Search among crystals of space group R-3m that contain carbon for a target bulk modulus

To identify which of 11 crystals of space group R-3m that contain carbon had a bulk modulus of 225.86 GPa within 7.00 GPa, the candidates were calculated individually with PBE in the unnamed code. The table below gives the volume per atom of every candidate, as known from previous calculations.

| candidate | volume per atom (Å³) |
|---|---|
| In2CN | 13.59 |
| Nb5C2N3 | 11.04 |
| Sc2CN | 12.16 |
| GeC | 12.62 |
| SiC | 11.09 |
| ScNbC2 | 11.78 |
| Zr3Ta2C5 | 12.23 |
| Y2CN | 15.62 |
| Al4SiC2 | 14.29 |
| Ta5W2C7 | 11.00 |
| SnC | 17.07 |

For crystals of space group R-3m that contain carbon, previous results indicated that the volume per atom and the bulk modulus mostly moved in opposite directions, those with a larger volume per atom having a lower bulk modulus. This informed the selection. Starting with Sc2CN, the calculation gave 173.30 GPa. Being too low, the result led to the choice of Nb5C2N3, a crystal with a smaller volume per atom of 11.04 Å³, which yielded 293.86 GPa. A straight line through the last two results put the target at a volume per atom of about 11.67 Å³. Of the candidates left, ScNbC2 came nearest, at 11.78 Å³, and it gave 224.97 GPa. This result identified the crystal that had been sought, after three runs.